This search uses PBE in CP2K 2026.2 to find out at which pressure the lattice parameter a of Y2O3 (P-3m1) comes to 3.626 Å, within 0.003 Å. Runs can be done only at 0, 2.5, 5 and 10 GPa, and at no other settings.

At 0 GPa, the first result is 3.679 Å. 5 GPa comes next, because the value is too high and pressure usually shortens the lattice parameters. This run gives 3.651 Å. Using a straight line through the two latest runs, the estimate is about 9.5 GPa. The nearest setting available is 10 GPa. Result: 3.628 Å. This is close enough to 3.626 Å, and the search ends.